# The share of Hf replaced by Zr at which Hf3TiTe8 (P2/m) attains a chosen lattice parameter b

Using GPAW with PBE+D3(BJ), we looked for the share of Hf replaced by Zr at which Hf3TiTe8 (P2/m) attains a lattice parameter b of 3.834 Å, accepting results within 0.001 Å. Runs are available at 0, 33.3, 66.7 and 100 % and at no other settings.

The first run, at 66.7 %, gives 3.826 Å. Since the result is too low and one run alone does not show the direction, a second run followed at 0 %. It yields 3.836 Å. The target lies between the results at 0 % and 66.7 %, so we ran next at 33.3 %, between the two. It gives 3.831 Å. The target of 3.834 Å is bracketed by the results for 0 % and 33.3 %, adjacent settings, but both miss the tolerance. The best available choice is 0 %, giving 3.836 Å. Drawing a straight line between the two results, the target would be reached at about 13 %.